### Search over pressure for a target Fermi velocity in AlIr (CsCl type)

This search aimed to find the pressure that brings the Fermi velocity of AlIr (CsCl type) to 4.61 ×10⁵ m/s, within 0.02 ×10⁵ m/s. All runs used PBE in SIESTA. Calculations could be set up at 0, 2.5, 5 and 7.5 GPa and at no other settings.

Starting at 2.5 GPa, we obtained 4.48 ×10⁵ m/s. Because the value was too low and one run gave no direction, we made a second run at 7.5 GPa. It came out at 4.67 ×10⁵ m/s.

The last two runs, joined by a straight line, pointed to about 5.9 GPa. The next run was at 5 GPa, the nearest available setting, and gave 4.58 ×10⁵ m/s. The search ended without a match. The target of 4.61 ×10⁵ m/s lay between the results for 5 GPa and 7.5 GPa, which are adjacent settings, yet both missed the tolerance. 5 GPa came closest at 4.58 ×10⁵ m/s. Linear interpolation put the target at about 5.8 GPa.

The runs described above are collected in the following table, in the order they were made.

\begin{tabular}{lr}
\hline
pressure (GPa) & mean Fermi velocity (×10⁵ m/s) \\
\hline
2.5 & 4.48 \\
7.5 & 4.67 \\
5 & 4.58 \\
\hline
\end{tabular}